Searching among crystals of space group Cm that contain arsenic for a crystal with a chosen band gap

Calculations at the r2SCAN+D4 level in the unnamed code are used here to find, one by one, which of 12 crystals of space group Cm that contain arsenic has a band gap of 0.52 eV, within 0.07 eV.

Earlier calculations already provide formation energy for all candidates, summarised in this table.

| candidate | formation energy (eV/atom) |
|---|---|
| Al4SbAs3 | −0.49 |
| In4SbAs3 | −0.31 |
| GaIn2As2P | −0.39 |
| Al2InBi2As | −0.14 |
| Al2InAsP2 | −0.58 |
| Al5Ga3As4P4 | −0.34 |
| Al5Ga3Sb4As4 | −0.17 |
| Al2InSb2As | −0.31 |
| AlGaAsP | −0.58 |
| Al6SbAs3P2 | −0.56 |
| Al5Ga3As4N4 | −0.31 |
| Ga4SbAs3 | −0.35 |

For crystals of space group Cm that contain arsenic, earlier results indicate that band gap mostly falls where formation energy is higher. The search uses this to pick candidates. Starting with GaIn2As2P, the calculation gives 0.64 eV. Since the result is above the target, Ga4SbAs3 is chosen next for its higher formation energy of −0.35 eV/atom. Its result is 0.52 eV. That matches 0.52 eV closely enough, so the search stops after two runs.